Out of 9 crystals that contain gold, the goal is one with a maximum atomic spin moment of 2.92 μB, within 0.20 μB. Candidates are calculated one after another with PBE+U in VASP 6.6.1.

The volume per atom of every candidate is available from previous calculations, listed below.

```
candidate            volume per atom (Å³)
Li4NiAuO5 (Cmcm)                    10.45
Li2Gd3Au7Sn2 (Pnnm)                 21.26
Cs2MnAuF6 (Fm-3m)                   17.96
MnAu2F8 (P2_1/c)                    16.38
GdAl8Au4Si (I4/mmm)                 18.73
SrEu2Au2 (R-3)                      32.83
GdAu4Ge2 (P4_2/mmc)                 19.93
Cr2AuBiO6 (R3)                      12.15
Na4CoAuO5 (Cmcm)                    13.51
```

Among crystals that contain gold, a larger volume per atom has mostly gone together with a larger maximum atomic spin moment in earlier results, and we can use that to pick candidates. Starting with Cs2MnAuF6, the result is 4.35 μB. We are above the target, so I chose Na4CoAuO5, which has a smaller volume per atom (13.51 Å³). The calculation gives 2.97 μB. So this crystal is the one, found after two runs.